Our goal is a crystal with a cohesive energy of 5.5 eV/atom, allowing 0.1 eV/atom either way. There are 9 crystals that contain germanium to choose from, and each calculation, done with RPA@HF in VASP 6.6.1, covers one of them. Before these calculations, the crystal structures had been relaxed with HSE06.

The candidates and their known mean atomic mass are as follows.

| candidate | mean atomic mass (u) |
|---|---|
| SiGe (wurtzite) | 50 |
| ZnGeP2 (P-4m2) | 50 |
| MgGeS3 (R-3) | 39 |
| GeSiC2 (P-4m2) | 31 |
| MgGeO3 (R-3) | 29 |
| BeGeN2 (I-42d) | 27 |
| MgGeN2 (R-3m) | 31 |
| Si6GeC5 (P31m) | 25 |
| GeSnC2 (P-4m2) | 54 |

Among crystals that contain germanium, a higher mean atomic mass has mostly gone with a lower cohesive energy in earlier results, which tells us where to look. The first candidate is BeGeN2. Its cohesive energy comes out as 4.7 eV/atom. This is too low, so a crystal with a lower mean atomic mass is chosen next: Si6GeC5, with a mean atomic mass of 25 u. It gives 5.5 eV/atom. This crystal fits the target, and the search is done.